**Effect of biaxial strain in the (0001) plane on the volume per atom of TiSnSe4 (P-3m1)**

To find the biaxial strain in the (0001) plane that gives TiSnSe4 (P-3m1) a volume per atom of 22.58 Å³ (within 0.02 Å³), we ran a series of LDA calculations in CP2K 2026.2. Only the settings 0, +0.5, +1 and +1.5 % can be used here, so any value in between has to be judged from these runs.

Starting at 0 %, we obtain 22.53 Å³. The current value is too low, and stretching a crystal usually gives it more volume. This points to +0.5 % as the next setting. The run gives 22.65 Å³. The search ends without a match. Settings 0 % and +0.5 % are adjacent and bracket the target of 22.58 Å³, yet both miss the tolerance. Of the two, 0 % comes closest with 22.53 Å³. Interpolating linearly between them puts the target at roughly +0.21 %.